Which of 12 crystals that contain iodine has a band gap of 0.260 eV, within 0.050 eV? The band gap is calculated with revPBE in GPAW 26.7.0, one candidate at a time. Geometries: relaxed earlier with PBE. For every candidate the mean atomic mass is known beforehand. It is given below.

| candidate | mean atomic mass (u) |
|---|---|
| Cs2TlPb3I9 (P-3m1) | 149 |
| Cs2NaPb3I9 (P-3m1) | 137 |
| In2GeI3Cl3 (R3m) | 88 |
| Cs2AlCuI6 (P4/mmm) | 112 |
| Cs2SnPbI6 (P4/mmm) | 135 |
| Cs2LiPb3I9 (P-3m1) | 136 |
| InTlGeI3Cl3 (R3m) | 98 |
| K2SnI6 (P4/mnc) | 106 |
| Cs2RbPb3I9 (P-3m1) | 141 |
| Tl2GeI3Cl3 (R3m) | 108 |
| RbNiI3 (P6_3/mmc) | 105 |
| Cs2SnI4Br2 (I4/mmm) | 117 |

For crystals that contain iodine, a higher mean atomic mass has mostly been found together with a larger band gap in earlier results. The next candidate was selected on this basis.

First run, Cs2LiPb3I9: band gap 1.513 eV. Above target, hence a candidate with a lower mean atomic mass: InTlGeI3Cl3 (mean atomic mass 98 u) gives 0.264 eV. The crystal sought is therefore this one. No further candidates were examined.